Calculations with GFN1-xTB in tblite were used to find the biaxial strain in the (001) plane at which ZrSi4GeN8 (I-4) has an in-plane stress of 1.4 GPa, within 0.3 GPa. No runs can be made at settings other than -1.6, -0.8, +0.8 and +1.6 %.

A value of 2.7 GPa was obtained from the first run, at +1.6 %. The run so far gave a value that is too high, and more stretching needs more tensile stress. This points towards +0.8 %, which was run next and gave 1.4 GPa. This lies within the tolerance, and the search was stopped after two runs.